The bulk modulus of crystals of space group C2/m: a screening for a specified value

The question is which of 10 crystals of space group C2/m has a bulk modulus of 64.9 GPa, within 8.0 GPa. The bulk modulus is calculated for one candidate at a time with PET-OMAD-S in UPET. Earlier calculations provide the volume per atom for every candidate. These values are given in the following table.

```
candidate	volume per atom (Å³)
YIn2Cu3O6	14.13
Sc7InN8	11.32
Sc6As2S	19.72
Hf4TiN5	11.01
AlIn2Cu3O6	12.30
Pt2RhTe6	24.12
Cd3Pb9Te6Se4S2	28.74
KHgS	27.40
Ta4NbC5	10.96
TiTaAl6	15.57
```

Earlier results show a trend for crystals of space group C2/m: those with a larger volume per atom mostly have a lower bulk modulus. Candidates are chosen with this in mind. The first crystal taken up is Cd3Pb9Te6Se4S2, and its bulk modulus is found to be 47.4 GPa. Since the value falls short of the target, the next candidate should have a smaller volume per atom. The calculation for Pt2RhTe6, whose volume per atom is 24.12 Å³, gives 63.4 GPa. This crystal is therefore the one sought, and the search ends here.